## Tuning Hf3AlN (Cmcm) to a wanted longitudinal speed of sound by varying the share of Hf replaced by Zr

We want the share of Hf replaced by Zr at which Hf3AlN (Cmcm) has a longitudinal speed of sound of 6.67 km/s, give or take 0.08 km/s. The runs below use PBEsol in the unnamed code. The choice is limited to 0, 33.3, 66.7, 83.3 and 100 %, so any answer has to be one of those.

Starting at 33.3 %, the run gives 5.43 km/s. This falls short of the target. To find out which way to move, the next run is at 0 %, and it comes out at 5.06 km/s. The result moved away from the target, so I went the other way, to 66.7 %, which gives 5.91 km/s. The direction was right, but the change was too small. Going further, to 83.3 %, gives 6.23 km/s. That step went the right way but not far enough, so the next run is further on, at 100 %. It gives 6.62 km/s. The result is within the tolerance around the target, which ends the search after five runs.

All of the runs discussed so far, in the sequence they were performed:

| share replaced (%) | longitudinal speed of sound (km/s) |
|---|---|
| 33.3 | 5.43 |
| 0 | 5.06 |
| 66.7 | 5.91 |
| 83.3 | 6.23 |
| 100 | 6.62 |